Among 13 crystals of space group Fm-3m, which one has a minimum direct gap of 3.471 eV, within 0.300 eV? GLLB-SC calculations in GPAW are run for one candidate at a time. The crystal structures come from an earlier relaxation with PBEsol. The mean atomic mass of each candidate is already known:

```
candidate,mean atomic mass (u)
Sr2CaWO6,49.5
Cs2PbCl6,76.2
Cs2AgAsCl6,66.1
BaSrZr2O6,50.3
Rb2ScTlCl6,63.3
Cs2AgSbBr6,97.5
Rb2SiF6,34.8
Ba2TiSnO6,53.7
PbAsO3,66.0
BaTi2PbO6,53.6
K3As,48.1
Cs2AgAsBr6,92.8
Cs2KYCl6,60.7
```

For crystals of space group Fm-3m, earlier results indicate that the minimum direct gap is mostly smaller where the mean atomic mass is higher. The search uses this to decide which candidate to try.

1. Cs2AgAsBr6 is calculated first. It gives 2.492 eV.
2. Too low, so the search moves to a lower mean atomic mass. Cs2PbCl6 has 76.2 u and gives 3.037 eV.
3. A straight line through the last two results puts the target at a mean atomic mass of about 63.0 u. Of the candidates left, Rb2ScTlCl6 comes nearest, with 63.3 u. It gives 5.407 eV.
4. Too high. Next is a crystal with a higher mean atomic mass, Cs2AgAsCl6 at 66.1 u. Result: 3.226 eV.

This is the one that was looked for, with the target of 3.471 eV met.